Here it is shown how the shear strain between [110] and [001] can be found at which the minimum direct gap of NaTaO3 (cubic perovskite) equals 3.02 eV to within 0.01 eV. Each run is a calculation with PBE in Quantum ESPRESSO. The choice of settings is limited, since a run can be set up only at 0, +1.5, +3 and +4.5 %.

The search is started at 0 %, where 3.07 eV is obtained. The first run was made at an end of the range, and the value obtained was too high. Only the settings on one side therefore remain, so +3 % is tried next. It gives 2.98 eV. From the last two runs, a straight line gives about +1.7 % for the target. The closest available setting, +1.5 %, is chosen, and 3.03 eV is found. The result is close enough to the target, 3.02 eV, and no further runs are needed. In total, three runs were made.